Question: which of 10 crystals of space group I4/mmm reaches a maximum zone-centre phonon frequency without LO shift of 429.61 cm⁻¹, within 10.00 cm⁻¹? I answer it one calculation at a time, with SevenNet-0 in SevenNet. Earlier calculations give the volume per atom of each candidate:

```
candidate	volume per atom (Å³)
BaMnAsP	22.5
Sr2TiN2Cl2	18.5
TiAl2Ni	14.2
BaMnBiP	27.8
NbPb2O4	15.6
Li3AsO4	8.8
YScAl2As4	21.4
BaMnSbP	25.7
Ba3SO2	26.5
Ge2SnO3	17.1
```

My choice follows earlier results for crystals of space group I4/mmm, in which the maximum zone-centre phonon frequency without LO shift is mostly lower where the volume per atom is larger.

I start with Ge2SnO3. Its maximum zone-centre phonon frequency without LO shift comes out at 584.43 cm⁻¹. The result is above the target, so the next pick has a larger volume per atom. That is BaMnAsP, with 22.5 Å³, and it gives 312.34 cm⁻¹. The last two results, joined by a straight line, point to a volume per atom of about 20.2 Å³. I pick YScAl2As4, at 21.4 Å³, and get 219.96 cm⁻¹. The rule of thumb fails for YScAl2As4: its result moved away from the target. The volume per atom alone is not enough. I continue. To bring the value up I go to a smaller volume per atom: Sr2TiN2Cl2 at 18.5 Å³ gives 431.90 cm⁻¹. This crystal fits, which ends the search.